The strain along [100] under uniaxial stress at which W2Mo2Se3S5 (Pm) reaches a target minimum direct gap

At which strain along [100] under uniaxial stress does the minimum direct gap of W2Mo2Se3S5 (Pm) reach 1.22 eV, within 0.01 eV? This is answered by calculations with PBE+D3(BJ) in VASP. The possible settings for a run are limited to -2.4, -1.2, 0, +1.2 and +2.4 %, so the answer has to be found among these values.

At 0 %, the starting point, the calculation gives 1.25 eV. The result exceeds the target. With only one run the direction is unclear, so +2.4 % is tried as a second point and gives 1.31 eV. Assuming a straight-line dependence through the last two runs, the target would be met at about -1.2 %. At -1.2 %, the nearest available setting, the result is 1.22 eV. The deviation from the target is now within the tolerance. The search therefore ends after three runs.